### Adjusting the biaxial strain in the (001) plane to set the density of CaWO4 (I4_1/a)

For CaWO4 (I4_1/a), the question is which biaxial strain in the (001) plane brings the density to 5.954 g/cm³, within 0.010 g/cm³. Runs with PBE in VASP 6.6.1 settle it. We are restricted to the settings -3, -2, -1 and 0 %, since these are the only ones for which calculations can be run.

We begin at 0 % and obtain 5.875 g/cm³.

It helps here to recall that stretching a crystal usually lowers its density. The value obtained so far is too low, so the next run uses -2 %, on the side this indicates, and yields 6.020 g/cm³.

Drawing a straight line through the last two results, we expect the target at about -1.1 %. The closest setting we can use is -1 %. It gives 5.948 g/cm³.

The run at -1 %, giving 5.948 g/cm³, meets the target of 5.954 g/cm³. In all, three runs were needed.